We determine the strain along [110] under uniaxial stress at which the density of SrHfO3 (I4/mcm) reaches 7.653 g/cm³ within 0.008 g/cm³, using PET-MAD-S 1.6 calculations in UPET. Within this study, simulations are restricted to -1.5, -0.75, 0, +0.75 and +1.5 %.

At 0 %, the initial calculation yields 7.640 g/cm³. Because stretching a crystal usually lowers its density, a result that is too low points to -0.75 % as the next setting. This run gives 7.678 g/cm³. Between the adjacent settings -0.75 % and 0 %, the results enclose the target of 7.653 g/cm³. Neither lies within the tolerance, however. The best available setting is 0 %, giving 7.640 g/cm³. A linear estimate puts the target at roughly -0.26 %.